### Selecting among crystals of space group R-3c by band gap

This part of the data set looks for a crystal among 8 crystals of space group R-3c whose band gap is 7.49 eV, to within 0.10 eV. Candidates are calculated one after the other with PBE0 in VASP. The crystal structures used here had already been relaxed with PBE before these calculations were run.

Each candidate's mean atomic mass was already known, and these values are collected below.

| candidate | mean atomic mass (u) |
|---|---|
| InF3 | 43.0 |
| LaAlO3 | 42.8 |
| AlF3 | 21.0 |
| ScF3 | 25.5 |
| YAlO3 | 32.8 |
| GaF3 | 31.7 |
| Na3CuO2 | 27.4 |
| LaGaO3 | 51.3 |

Among crystals of space group R-3c, earlier results indicate that a higher mean atomic mass mostly goes with a smaller band gap, so the search was steered by the mean atomic mass of each candidate. The search starts with ScF3, whose band gap comes out at 9.43 eV. Being above the target, this calls for a higher mean atomic mass. The next candidate is therefore YAlO3, whose mean atomic mass of 32.8 u leads to 7.56 eV. This crystal is the one that was looked for, and the search stopped here.